**Biaxial strain in the (001) plane and the strain normal to the plane of CeSb (rock salt)**

Calculations with SevenNet-0 in SevenNet were used to find at which biaxial strain in the (001) plane the strain normal to the plane of CeSb (rock salt) came to -0.44 %, within 0.07 %. The settings open to the runs were limited to -2, -1, +1 and +2 %.

The search began at +2 %, which gave -0.77 %. The last value was too low. The next setting, -1 %, was taken from the side indicated by the fact that a crystal that is stretched in a plane usually gets thinner across it, and the run gave 0.38 %. The straight line through the two latest points met the target at about +1.1 %. At +1 %, the nearest available setting, the result was -0.40 %. The result matched the target of -0.44 % within the tolerance, and no further runs were made.